Share of Fe replaced by Mn as a handle on the net spin moment per atom of FeCoB (Fmmm)

At which share of Fe replaced by Mn does the net spin moment per atom of FeCoB (Fmmm) come to 1.17 μB, within 0.01 μB? Calculations with r2SCAN in the unnamed code answer this. Structures were not relaxed with the method used here but earlier, with PBEsol. The settings that can be run are 0, 25, 50 and 100 %, and nothing in between.

The first run, at 0 %, gives 1.19 μB.

Since the starting setting was an extreme one and its result came out too high, the search can only move in one direction. Trying 50 % gives 1.14 μB.

The last two runs, joined by a straight line, point to about 20 %. At 25 %, the nearest setting available, the result is 1.17 μB.

With this, the result is within the tolerance and we stop after three runs.